We wish to determine the pressure for which In2CuAg (Pmm2) has a volume per atom of 16.5 Å³, allowing a tolerance of 0.1 Å³. Each trial is a calculation with r2SCAN, carried out in VASP. The admissible settings for a run are 0, 4, 8 and 16 GPa. No other values can be treated.

A first calculation at 0 GPa gives a value of 19.3 Å³. As the value found so far is too high and pressure lowers the volume per atom, the search continues with 8 GPa. The result at this setting is 17.6 Å³.

From a linear estimate based on the last two runs, the target should be reached at about 13.2 GPa. The run at 16 GPa, the nearest possible setting, gives 16.5 Å³. The result therefore meets the target within the tolerance. In total, three runs were needed.